Using PBE+D3(BJ) in VASP 6.6.1, the biaxial strain in the (0001) plane is varied until the volume per atom of Pt2SnS6 (P-3m1) lies within 0.02 Å³ of 19.30 Å³. The available settings were limited to -2, -1, 0, +1 and +2 %.

The first run, at 0 %, gives 19.12 Å³.
So far the result is too low, and because stretching a crystal usually gives it more volume, the search moves to +2 %. There the calculation gives 19.30 Å³.
With this value inside the tolerance, the search stops after two runs.